Target: a lattice parameter c of 16.9017 Å (tolerance 0.0040 Å) for CuScO2 (R-3m), to be reached by adjusting the pressure. Method PBEsol, code Quantum ESPRESSO. Only the settings 0, 2.5, 5 and 7.5 GPa are available for runs.

Run 1, at 0 GPa: 16.9609 Å.

The search moves to 5 GPa, because the value is too high and pressure usually shortens the lattice parameters. At 5 GPa the result is 16.9010 Å.

This matches the target within tolerance. Two runs in total.